The aim here is to find the biaxial strain in the (001) plane at which the volume per atom of BaTi2PbO6 (Pm) equals 12.59 Å³ to within 0.01 Å³. The calculations use PET-OMat-S+D3(BJ) as implemented in UPET. Calculations are available only at -1.5, -1, -0.5 and 0 %.

The initial run is made at -0.5 % and gives 12.77 Å³. It is known that stretching a crystal usually gives it more volume. Given a result that is too high, the search continued with -1.5 %, which gave 12.59 Å³. With this result inside the tolerance, the search is complete.